At which biaxial strain in the (110) plane does the volume per atom of Na2O (antifluorite) reach 14.24 Å³, within 0.02 Å³? We answer this with PBEsol calculations in VASP 6.6.1. The choice is limited to 0, +0.8, +1.6 and +2.4 %, the only settings at which runs can be made.

At 0 %, the first result is 14.09 Å³.

The current value is too low. Since stretching a crystal usually gives it more volume, we choose +1.6 %, and the result is 14.40 Å³.

Draw a straight line through the last two results: it hits the target near +0.77 %. The nearest setting we can use is +0.8 %, and it gives 14.24 Å³.

This meets the target within the tolerance, and the search ends.